At which strain along [001] under uniaxial stress does the volume per atom of ZrNiSi2 (Pmn2_1) come to 14.67 Å³, within 0.02 Å³? We answered this with PET-OMat-S calculations in UPET. Only -3, -1.5, 0, +1.5 and +3 % are available as settings for the runs.

At 0 %, the result is 14.48 Å³.

The current result is too low. Because stretching a crystal usually gives it more volume, the search moved to +3 %, which gave 14.67 Å³. This is within the tolerance, and the search ends.